## Screening crystals that contain sulfur for a chosen mean nearest-neighbour distance

Among 9 crystals that contain sulfur, we seek one whose mean nearest-neighbour distance is 2.619 Å, to within 0.020 Å. Each candidate is calculated in turn with PBE+D3, using CP2K. We have at our disposal the mean atomic mass of each candidate, listed in the table below.

```
candidate   structure  mean atomic mass (u)
Bi4TeSe3S2         Cm                126.46
CuSbS2           Amm2                 62.36
NaBiS2           R-3m                 74.02
Hg4Te2SeS        Pmm2                146.07
Cd2TeS           P3m1                 96.12
AlGaIn2S6       P-6m2                 51.87
In4Te2SeS        P3m1                103.19
ZnAl2S4           I-4                 35.37
AlGa2InS6          R3                 47.36
```

The choice is guided by a tendency seen in earlier results for crystals that contain sulfur: a higher mean atomic mass mostly goes with a larger mean nearest-neighbour distance.

1. The search starts at ZnAl2S4, whose calculated mean nearest-neighbour distance is 2.274 Å.
2. Since the value is too low, the next candidate should have a higher mean atomic mass. We choose Cd2TeS (96.12 u), which gives 2.627 Å.

The value is within the tolerance of the target, and this crystal is the one sought.